Calculations with GFN1-xTB in tblite were run one candidate at a time to find which of 12 crystals that contain phosphorus gives a transverse speed of sound of 2.702 km/s within 0.040 km/s.

The mean atomic mass was known for each candidate in advance:

\begin{tabular}{lrr}
\hline
candidate & structure & mean atomic mass (u) \\
\hline
AlGaIn6P8 & Pm & 64.59 \\
Al5GaAs2P4 & Cm & 39.86 \\
Al4AsP3 & P-43m & 34.47 \\
AlGa3In2P6 & Pm & 54.30 \\
AlGaIn2P4 & Pmm2 & 56.28 \\
Al6GaAs6P & Cm & 50.87 \\
Al2GaAs2P & Cm & 50.75 \\
In6SbAs4P & Cm & 95.11 \\
ScAl4Ga2InP8 & Pm & 40.93 \\
Ga3AsP2 & P3m1 & 57.67 \\
Al7GaP8 & Pm & 31.65 \\
AlGaIn3P5 & C222\_1 & 59.60 \\
\hline
\end{tabular}

Previous results for crystals that contain phosphorus had shown that a higher mean atomic mass was mostly accompanied by a lower transverse speed of sound, and the next pick was based on this.

Ga3AsP2 was calculated first. Its transverse speed of sound came out at 2.929 km/s.

Too high. The next candidate, AlGaIn6P8, had a higher mean atomic mass (64.59 u) and gave 2.547 km/s.

Drawing a straight line through the last two points gave a mean atomic mass of about 61.78 u. AlGaIn3P5, with 59.60 u, was nearest among those left and yielded 2.712 km/s.

This crystal fulfilled the target, 2.702 km/s, and the search ended after three runs.